### Which of the crystals that contain selenium has the band gap I am after

Using PBEsol+D3 in GPAW 26.7.0, I compute the band gap of one candidate after another among 13 crystals that contain selenium until one is at 1.52 eV to within 0.06 eV. Before these runs, the structures were relaxed with r2SCAN.

Candidates with their mean atomic mass, known in advance:

| candidate | mean atomic mass (u) |
|---|---|
| CdHgSeS (P222_1) | 106 |
| CdHgSeS (Pmm2) | 106 |
| Mg4Te3Se (P-4m2) | 70 |
| Ag3AsSe4 (Pmn2_1) | 89 |
| MgZn5Se6 (Pmm2) | 69 |
| Cd4Te3Se (P-4m2) | 114 |
| ZnCdHgSe3 (P3m1) | 103 |
| Cd4Te3Se (P-43m) | 114 |
| Cd6TeSe4S (Cm) | 96 |
| Be3Cd3SeS5 (P3m1) | 50 |
| ZnCd5Te4Se2 (P3m1) | 108 |
| Zn4Te3Se (P-4m2) | 90 |
| ZnCdSeS (P3m1) | 72 |

Previous results for crystals that contain selenium link a higher mean atomic mass with a smaller band gap in most cases, and I choose the next candidate with that in mind.

The first candidate is Cd6TeSe4S, and its band gap comes out as 0.32 eV. The result is below the target, so I picked MgZn5Se6, with a lower mean atomic mass of 69 u. Result: 1.35 eV. Too low. I moved to Be3Cd3SeS5, whose mean atomic mass is lower (50 u), and got 1.53 eV. That matches 1.52 eV within tolerance, so I have my crystal.